Our goal is a volume per atom of 14.362 Å³, within 0.600 Å³, among 10 crystals of three elements. We compute the volume per atom of one candidate after another with AM05 in VASP.

The table lists the mean atomic mass of each candidate, which we already know.

| candidate | structure | mean atomic mass (u) |
|---|---|---|
| HgPdPb4 | I422 | 189.30 |
| Mg2TiO4 | P4_122 | 22.92 |
| CrWN2 | Imm2 | 65.96 |
| ScHfN2 | P4/mmm | 62.87 |
| LiGaTe2 | R3m | 82.97 |
| Nb5VSn2 | P-4m2 | 94.11 |
| PtIrSi2 | Pmc2_1 | 110.87 |
| W2MoN3 | P-6m2 | 84.28 |
| TaNiSi2 | Pmn2_1 | 73.95 |
| WMoN2 | P4/mmm | 76.95 |

For crystals of three elements, earlier results link a higher mean atomic mass to a larger volume per atom in most cases. We let this steer the search.

For HgPdPb4, our first candidate, the volume per atom is 25.569 Å³.

The value is too high. Next comes PtIrSi2, whose mean atomic mass of 110.87 u is lower, and it gives 14.389 Å³.

This crystal meets the requirement, and we end the search.